For ZrHfSi2O8 (I-4m2), the biaxial strain in the (110) plane is sought that yields a band gap of 4.821 eV, with a tolerance of 0.001 eV. Answers are obtained from PBE calculations carried out with CP2K 2026.2. Structural relaxation preceded the present calculations and was carried out with PBEsol. The available runs are restricted to settings of -4.5, -3, -1.5 and 0 %.

We begin at 0 %, which gives 4.823 eV. A result that is too high at the outermost setting leaves only one direction open. The subsequent run therefore used -3 %, for which the value was 4.792 eV. The target lies between the results at -3 % and 0 %, so the next run is made at -1.5 %, between them. It gives 4.821 eV. This value lies within the tolerance, and the search therefore ends after three runs.